## Finding a match for a given shear modulus in crystals of space group Pmc2_1

There are 8 crystals of space group Pmc2_1. We need one with a shear modulus of 37 GPa within 1 GPa. Each candidate is run separately with PBE in the unnamed code. The candidates and their formation energy, as found in earlier calculations, are as follows.

```
candidate,formation energy (eV/atom)
TiPtSi2,-0.507
Ga2SbP,-0.238
MgZnO2,-2.027
Ni2SiGe,-0.384
PdPtSiGe,-0.510
Ga2SbAs,-0.223
NiIrSi2,-0.598
NiPtSiGe,-0.483
```

For crystals of space group Pmc2_1, earlier results show a trend: those with a higher formation energy mostly have a lower shear modulus. The search uses this.

First candidate: MgZnO2. Its shear modulus is 44 GPa. The result is above target. We move to a higher formation energy and pick NiIrSi2 (-0.598 eV/atom). Result: 79 GPa. The run on NiIrSi2 did not follow the formation energy trend. The result moved away from the target. The search goes on. To bring the value down, Ga2SbAs is chosen for its higher formation energy of -0.223 eV/atom. It yields 32 GPa. Linear estimate from the last two results: formation energy near -0.263 eV/atom. Closest remaining candidate: Ga2SbP, at -0.238 eV/atom. Result: 37 GPa. This is the crystal that was looked for. The search ends after four runs.